# Finding the right minimum direct gap among crystals that contain carbon

Which of these 12 crystals that contain carbon has a minimum direct gap of 0.8 eV, give or take 0.1 eV? We work through them one by one with WC runs in Quantum ESPRESSO.

The candidates with their known mean atomic mass:

```
candidate	mean atomic mass (u)
CO2 (Fd-3m)	14.7
SiC (zinc blende)	20.0
YInCO (P6_3mc)	57.9
YScCO (P6_3mc)	40.5
HfSiC2 (P6_3mc)	57.6
NaCNO (R3m)	16.3
SnC (zinc blende)	65.4
YGaCO (P6_3mc)	46.7
YAlCO (P6_3mc)	36.0
CuCSN (P6_3mc)	30.4
TiSiC2 (R3m)	25.0
ZrSiC2 (P6_3mc)	35.8
```

Earlier work on crystals that contain carbon suggests a rule of thumb: where the mean atomic mass is higher, the minimum direct gap is mostly smaller. We follow it here.

TiSiC2 goes first and gives 1.4 eV. Too high, so we chose CuCSN, with a higher mean atomic mass of 30.4 u. It gives 2.3 eV. That went the wrong way for CuCSN. Mean atomic mass clearly isn't the whole story, but the search goes on. Since the value exceeds the target, the next candidate is YGaCO, whose mean atomic mass is higher at 46.7 u. Its result is 2.5 eV. The result for YGaCO goes against the guide, so there is more at play than mean atomic mass. We keep going. Since the value exceeds the target, the next candidate is SnC, whose mean atomic mass is higher at 65.4 u. Its result is 0.7 eV. This one fits 0.8 eV within the tolerance, so the search ends here after four runs.